The aim of this part of the work was to locate the pressure for which the band gap of CaS (rock salt) equals 1.96 eV within a tolerance of 0.02 eV. The calculations were carried out with PBEsol in the unnamed plane-wave code. Since runs are possible only at -2, -1, 0, 0.3, 0.7, 1.5, 3, 5, 7.5 and 10 GPa, the answer is restricted to these values.

At 0 GPa, the initial run gives 2.16 eV. The value is above the target, but a single point cannot reveal which way to move, so a further calculation at 0.3 GPa was performed. It gives 2.15 eV. A straight line through the last two results reaches the target at about 6.00 GPa. The nearest available setting is 5 GPa, which gives 1.96 eV. At 5 GPa, the value of 1.96 eV meets the target of 1.96 eV, after three runs in total.

A complete record of the runs discussed above is given in the table that follows, in the order of their execution.

| pressure (GPa) | band gap (eV) |
|---|---|
| 0 | 2.16 |
| 0.3 | 2.15 |
| 5 | 1.96 |